A crystal with a set electron affinity, sought among sheets that contain selenium

A search is made among 11 sheets that contain selenium for an electron affinity of 4.6 eV, within 0.1 eV. One candidate at a time is calculated, with rev-vdW-DF2 in CP2K. Prior to these calculations, all structures had been relaxed with PBE+D3(BJ). Values of band gap from earlier calculations are given for each candidate in the table below.

| candidate | form | band gap (eV) |
|---|---|---|
| Bi5SbTe8Se | 2 layers | 0.5 |
| Pt2SnSe6 | single layer | 1.0 |
| PtSnSe4 | 2 layers | 0.7 |
| ZrHf2Se2S4 | 2 layers | 0.7 |
| ZrHf2Se6 | 2 layers | 0.4 |
| WSe2 | 4 layers | 1.0 |
| ZrHfSe4 | single layer | 0.4 |
| ZrSe3 | single layer | 0.2 |
| PtSe2 | single layer | 1.3 |
| GaSe | 2 layers | 1.4 |
| W2Se3S | 2 layers | 1.3 |

Earlier results for sheets that contain selenium show that those with a larger band gap mostly have a smaller electron affinity. This was used to guide the choice. First candidate: PtSnSe4. Result: 4.8 eV. To bring the result down, Pt2SnSe6 is calculated next, with a larger band gap of 1.0 eV. It gives 4.5 eV. This crystal matches the target, so the search is stopped. Total: two runs.